Which biaxial strain in the (001) plane gives Sr2TiSnO6 (Fm-3m) the wanted density

We look for the biaxial strain in the (001) plane that brings the density of Sr2TiSnO6 (Fm-3m) to 5.771 g/cm³ (tolerance 0.010 g/cm³), calculating with rigid-ion Morse in LAMMPS. Runs are only possible at the settings -2, -1, 0, +1 and +2 %.

At 0 %, the calculation gives 5.709 g/cm³. The value so far is too low. Since stretching a crystal usually lowers its density, the next setting is -2 %, which gives 5.839 g/cm³.

A straight line through the last two runs reaches the target at about -1.0 %. The nearest available setting is -1 %, which gives 5.775 g/cm³. This is within the tolerance, so the search ends.